# Finding the thickness of a film with (100) faces that gives VO2 (P4_2/mnm) a target mean nearest-neighbour distance

Target: a mean nearest-neighbour distance of 1.843 Å for VO2 (P4_2/mnm), within 0.003 Å. The thickness of a film with (100) faces is varied in PBEsol runs with Quantum ESPRESSO. The only available settings are 4.5, 6.8, 9.1 and 11.3 Å.

The first run, at 4.5 Å, gives 1.788 Å. The opening run took the outermost setting and fell short of the target. This leaves a single direction open. Moving to 6.8 Å gives 1.824 Å. Moving further in the same direction, to 9.1 Å, gives 1.827 Å. Still short of the target, the search goes further to 11.3 Å: 1.842 Å. This meets the target of 1.843 Å within tolerance, and no further runs are needed.